Using HSE06@PBE in GPAW, I calculate the band gap of 11 crystals that contain gallium one at a time until one reaches 4.57 eV within 0.20 eV. I took the structures from an earlier relaxation with PBE. I start from the known mean atomic mass of the candidates, listed here.

```
candidate  structure  mean atomic mass (u)
Al2GaN3           R3                  27.6
GaInAsP         P3m1                  72.6
GaAlP2            Cm                  39.7
GaInN2         P-4m2                  53.1
GaInAsP           C2                  72.6
LaYGa2O6         R32                  46.3
GaAlP2          Ima2                  39.7
AlGaS3           R3c                  38.6
GaI3O9          P6_3                  45.7
GaBSbP           R3m                  58.3
AlGa3P4          R3m                  45.0
```

Earlier results for crystals that contain gallium show that those with a higher mean atomic mass mostly have a smaller value of band gap. I use this to choose the next candidate.

1. The first candidate is AlGa3P4, with a band gap of 2.28 eV.
2. Since this falls short, the next candidate should have a lower mean atomic mass. I choose Al2GaN3, at 27.6 u, and get 4.49 eV.

The result lies within the tolerance, so this crystal is the one sought.